I ran LDA in SIESTA 5.4.2 to find the biaxial strain in the (001) plane at which GaSb (zinc blende) reaches a volume per atom of 27.716 Å³. The tolerance was 0.060 Å³. The settings available to me are -2, -1, 0, +1 and +2 %, and nothing in between.

At 0 %, the first result is 28.151 Å³.

Right now the value is too high. Since stretching a crystal usually gives it more volume, I moved to -1 %. The value there is 27.838 Å³.

The last step helped, but not enough. -2 %, further along, gives 27.522 Å³.

Between the neighbouring settings -2 % and -1 %, the result passes through 27.716 Å³. Neither of them lands within the tolerance, though. -1 % comes closest, with 27.838 Å³. If the result changed linearly between them, the target would sit at roughly -1.4 %.